## Screening films with (100) faces that contain nitrogen by ionisation energy

Our task is to find, among 8 films with (100) faces that contain nitrogen, a crystal with an ionisation energy of 6.262 eV, within 0.060 eV. Each candidate gets its own HSE06@PBE calculation in GPAW. We don't relax the structures in these runs. That step uses PBEsol, a different method, and happens first.

Earlier calculations already give the band gap of each candidate, so we list them here.

| candidate | crystal structure | film | band gap (eV) |
|---|---|---|---|
| AlGa2P2N(100) | Imm2 | 7.2 Å | 1.29 |
| RbC2N3(100) | Pbcm | 8.6 Å | 5.66 |
| MgSiN2(100) | Pna2_1 | 13.2 Å | 3.56 |
| Al2B3N5(100) | C2 | 9.4 Å | 4.95 |
| NaLiAsPN4(100) | I-4 | 12.4 Å | 2.25 |
| NbNO(100) | I4_1md | 3.9 Å | 3.29 |
| MgGeN2(100) | Pna2_1 | 11.0 Å | 2.65 |
| LiSiNO(100) | Pca2_1 | 5.2 Å | 4.81 |

We lean on a trend from earlier results. In films with (100) faces that contain nitrogen, the ones with a larger band gap mostly show a higher ionisation energy, and that tells us where to look. We try NaLiAsPN4(100) first and find 5.320 eV. Too low. We move to a larger band gap and take LiSiNO(100), whose band gap is 4.81 eV. It gives 6.778 eV. If we draw a straight line through the last two points, the target sits near a band gap of 3.90 eV. The closest remaining candidate is MgSiN2(100), at 3.56 eV, and it gives 5.721 eV. Here the search comes up empty. The rule and the data so far tell us to look for a band gap between 3.56 eV and 4.81 eV. We go through the remaining candidates, and none of them lies there. Of all the results, the value for LiSiNO(100), 6.778 eV, comes nearest.